Which of these 10 crystals of space group P-3m1 has a formation energy of −1.310 eV/atom, within 0.050 eV/atom? We calculate the formation energy with PET-OMAD-S in UPET 0.3.1, one candidate at a time.

The table below lists the volume per atom of each candidate, taken from earlier calculations.

| candidate | volume per atom (Å³) |
|---|---|
| ZnPtGe2 | 17.643 |
| Hf2TiC3 | 11.478 |
| Zr2CN | 12.243 |
| ZrTiVN3 | 9.809 |
| YNbBe2Si2 | 14.594 |
| YAl2N3 | 10.247 |
| AuPtSn2 | 21.099 |
| Zr2Nb4C3 | 14.685 |
| Pb3Te2S | 30.704 |
| Hf4Ti2CN5 | 10.850 |

For crystals of space group P-3m1, earlier results give a useful rule: the volume per atom and the formation energy mostly rise together, so a larger volume per atom points to a higher formation energy. We let this guide the search.

Our first calculation is for YNbBe2Si2, with a result of −0.612 eV/atom.

To bring the result down, we pick a crystal with a smaller volume per atom, namely YAl2N3 at 10.247 Å³. The calculation gives −1.329 eV/atom.

This result agrees with −1.310 eV/atom within the tolerance, and the search ends with this crystal after two runs.